At what biaxial strain in the (10-10) plane does the minimum optical phonon frequency of NbP (WC type) come to 333.5 cm⁻¹, within 1.0 cm⁻¹? To find out, we ran optB88-vdW calculations in SIESTA at several settings. The calculations can only be carried out at -2.25, -1.5, -0.75 and 0 %, so the answer has to come from among these settings.

Starting from 0 %, the result is 316.9 cm⁻¹. Since the extreme setting we began with gave a value that was too low, the search could only proceed in one direction. Running -1.5 % next gave 333.6 cm⁻¹. That meets the target: at -1.5 % the value is 333.6 cm⁻¹, after two runs in total.